Our task is to locate the biaxial strain in the (001) plane that brings the in-plane stress of Ag3Sn (Pmmn) to 2.5 GPa, within 0.3 GPa, by means of PBEsol calculations in VASP 6.6.1. Only the settings -2.4, -1.2, +1.2 and +2.4 % may be used for runs. Intermediate values are not accessible.

The calculation at +1.2 %, our starting point, gives 1.4 GPa. Because more stretching needs more tensile stress, a result that is too low tells us on which side of the current setting to look. The next run uses +2.4 % and yields 2.6 GPa. This agrees with the target within the tolerance, and the search concludes.